Which of 9 films that contain zinc has an ionisation energy of 5.190 eV within 0.030 eV? Ionisation energy is calculated one candidate at a time with PBE in CP2K. The structures used had been relaxed with PBEsol. Known band gaps of the candidates, taken from earlier calculations, are listed below.

```
candidate            crystal structure                     film  band gap (eV)
ZnGeAs2(11-20)                     R3m                    4.0 Å            1.0
MgZnO2(10-10)                     R-3m                    4.3 Å            0.9
ZnCdSeS(11-20)                    P3m1                    4.0 Å            2.6
Zn2TeS(11-20)                      R3m                    8.1 Å            1.9
Mg5Zn5Te4Se6(11-20)                  –  10 Å, Te at the surface            2.3
Zn5Te4Se(100)                      I-4                   14.2 Å            1.2
InGaZnO4(11-20)                    R3m                    5.0 Å            1.2
Zn3CdHgS5(11-20)                   R3m                    3.9 Å            2.3
Zn2SiO4(010)                      Pbam                    4.7 Å            1.8
```

Earlier results for films that contain zinc show that a larger band gap mostly goes with a higher ionisation energy. This guides the choice of candidates. First candidate: Zn3CdHgS5(11-20), 5.995 eV. The value is above the target, so the next candidate has a smaller band gap. This is Zn5Te4Se(100) (1.2 eV), which gives 5.179 eV. Zn5Te4Se(100) meets the target with 5.179 eV, after two runs.